The task is to find a crystal with an electron affinity of 3.2 eV among 11 films with (110) faces. A result within 0.1 eV counts. We run PBE in GPAW 26.7.0, one candidate at a time. We already know the band gap of every candidate from earlier calculations. Here they are.

| candidate | crystal structure | film | band gap (eV) |
|---|---|---|---|
| Na2ClF(110) | P4/mmm | 8.0 Å | 5.0 |
| Li2S(110) | antifluorite | 4.0 Å | 3.4 |
| AlAs(110) | zinc blende | 14.2 Å | 0.9 |
| BSb(110) | – | 8 Å, Sb at the surface | 0.2 |
| BN(110) | zinc blende | 12.8 Å | 2.5 |
| Ge2N2O(110) | Imm2 | 11.8 Å | 1.7 |
| ZnSnSb2(110) | I-42d | 4.5 Å | 0.5 |
| MgZnO2(110) | P4/mmm | 10.7 Å | 1.2 |
| Sc2Si2O7(110) | C2/m | 15.4 Å | 4.0 |
| GaAlP2(110) | I-42d | 9.6 Å | 1.1 |
| Cs2KScCl6(110) | Fm-3m | 15.7 Å | 3.8 |

We can use a trend seen in films with (110) faces. Those with a larger band gap mostly have a smaller electron affinity.

First up: MgZnO2(110). We get an electron affinity of 3.4 eV.

Since the value exceeds the target, the next candidate should have a larger band gap. This is Ge2N2O(110), at 1.7 eV, which yields 5.1 eV.

The value for Ge2N2O(110) went the wrong way. A rule of thumb is only a tendency. Clearly the band gap is not the whole story. We keep searching. Since the value exceeds the target, the next candidate should have a larger band gap. This is Sc2Si2O7(110), at 4.0 eV, which yields 3.2 eV.

That is our crystal. In total we made three runs.